Which of 9 films that contain phosphorus has a minimum direct gap of 1.56 eV, to within 0.05 eV, is determined by calculating one candidate after another with LDA in CP2K.

The mean nearest-neighbour distance of each candidate, known from earlier calculations, is listed in the following table.

| candidate | crystal structure | film | mean nearest-neighbour distance (Å) |
|---|---|---|---|
| GaP(110) | zinc blende | 9.6 Å | 2.321 |
| Ga2AsP(11-20) | R3m | 5.9 Å | 2.352 |
| GaIn2P3(010) | Imm2 | 18.2 Å | 2.407 |
| YPO4(110) | I4_1/amd | 12.2 Å | 1.659 |
| Si15P2N18(0001) | – | 7 Å, P at the surface | 1.701 |
| ZnAlPS(11-20) | – | 13 Å, P at the surface | 2.294 |
| AlGaPN(11-20) | R3m | 5.3 Å | 1.961 |
| BP(110) | zinc blende | 19.2 Å | 1.927 |
| AlIn2SbP2(010) | Imm2 | 8.6 Å | 2.497 |

Candidates were chosen with reference to earlier results for films that contain phosphorus, which show that a larger mean nearest-neighbour distance mostly goes with a smaller minimum direct gap. For YPO4(110), the first candidate, the minimum direct gap is calculated to be 4.84 eV. As the value exceeds the target, a candidate with a larger mean nearest-neighbour distance is chosen, namely GaIn2P3(010) (2.407 Å), which yields 0.95 eV. From a linear estimate, a mean nearest-neighbour distance of about 2.290 Å is expected to give the target. The calculation is therefore performed for ZnAlPS(11-20) (2.294 Å), the closest remaining candidate, giving 1.92 eV. A linear estimate from the two most recent results points to a mean nearest-neighbour distance of about 2.336 Å. The nearest remaining candidate is GaP(110), with 2.321 Å, for which 1.59 eV is obtained. As this value lies within the tolerance of the target, the search among the crystals was concluded with this candidate.